Goal: among 10 crystals that contain tantalum, find one with a formation energy of -0.56 eV/atom within 0.04 eV/atom. The formation energy is computed with PBEsol in Quantum ESPRESSO for one candidate after another.

For each candidate I already have the mean atomic mass:

```
candidate      structure  mean atomic mass (u)
TaNb2CN2           P-3m1                  67.8
Sr2HfTaO6         P4/mmm                  63.1
Ta2VB6              R-3m                  53.1
Ta2VSi6             C222                  64.6
TaNb3P2N2             Pm                  68.7
Ta3Mn3Sn2          P-6m2                 118.1
TaNbW2             F-43m                 160.4
Ti2Ta2Si3Ge         Pmm2                  76.8
Ta3NbC4             Pmmm                  85.5
TaN          zinc blende                  97.5
```

My choice follows a trend from earlier results for crystals that contain tantalum: a higher mean atomic mass mostly means a higher formation energy. The first candidate is Ta2VB6, with a formation energy of -0.73 eV/atom. That is too low, so the next candidate should have a higher mean atomic mass. I chose Ta2VSi6, whose mean atomic mass is 64.6 u. It gives -0.57 eV/atom. This is the crystal I was looking for, so the search ends here.